### Matching a target band gap within crystals that contain sodium

Among 9 crystals that contain sodium, I searched for one with a band gap of 4.78 eV, to within 0.20 eV, calculating candidates one by one with PW91 in GPAW 26.7.0.

Below is the volume per atom of each candidate, taken from earlier calculations.

```
candidate,structure,volume per atom (Å³)
NaNbS2,P6_3/mmc,18.1
NaH,rock salt,14.1
NaTaO3,R-3,13.3
NaAlO2,Fd-3m,16.2
Na4HF3,Pm-3m,13.0
NaBiS2,P4/mmm,23.3
NaScO2,R-3m,11.9
NaBiS2,R-3m,24.4
Na2HF,P4/mmm,13.3
```

The choice is guided by earlier results for crystals that contain sodium, where a larger volume per atom has mostly come with a smaller band gap.

I start with Na4HF3, which gives 5.25 eV.

Too high, so I move to a larger volume per atom and pick NaH (14.1 Å³). The result is 3.82 eV.

The result is too low. Next is NaTaO3, whose volume per atom is smaller at 13.3 Å³, and it gives 4.64 eV.

That matches the target of 4.78 eV, so the search ends here after three runs.